# Zr2Hf2NbN5 (I4/mmm): the pressure required for a specified volume per atom

We searched for the pressure that brought the volume per atom of Zr2Hf2NbN5 (I4/mmm) to 11.47 Å³, within 0.02 Å³, using PBE calculations performed with VASP 6.6.1. The grid of settings comprised 0, 2.5, 5 and 10 GPa only.

The search began at 0 GPa, where the value was 11.68 Å³. Because pressure lowers the volume per atom, and the result up to that point was too high, 2.5 GPa was chosen next. It gave 11.58 Å³. The straight line through the previous two runs crossed the target at about 5.2 GPa. At 5 GPa, the setting nearest to this, the value was 11.47 Å³. This agreed with the target of 11.47 Å³ within the tolerance, and no more runs were needed after three runs.